We want to find the share of Au replaced by Na at which Au (bcc) has a mean nearest-neighbour distance of 2.99 Å, to within 0.04 Å. The calculations use r2SCAN in VASP. In this set of calculations, runs are possible at 0, 25, 50, 75 and 100 % and nowhere in between.

The first run, at 25 %, gives 2.87 Å.

This lies below the target. To see which way the value moves, we run at 50 % as well and get 3.00 Å.

This is within the tolerance, and no further runs are needed.

Interpolated between the runs, the setting for exactly 2.99 Å comes out near 48.1 %.